## Which pressure gives LaLuAl2O6 (P-3m1) the wanted mean nearest-neighbour distance

The target was a mean nearest-neighbour distance of 1.9312 Å for LaLuAl2O6 (P-3m1), within 0.0020 Å, reached by varying the pressure. The calculations used r2SCAN in VASP 6.6.1. Runs were possible only at 0, 3, 6, 9 and 12 GPa.

Run 1 was made at 0 GPa and gave 1.9392 Å. The last value came out too high. As pressure usually brings the atoms closer together, the appropriate side was clear, and 6 GPa produced 1.9218 Å. A straight line through the two latest runs gave about 2.8 GPa for the target, so the next run was at 3 GPa, the closest available. It gave 1.9303 Å. This was within the tolerance, and the search for 1.9312 Å ended after three runs.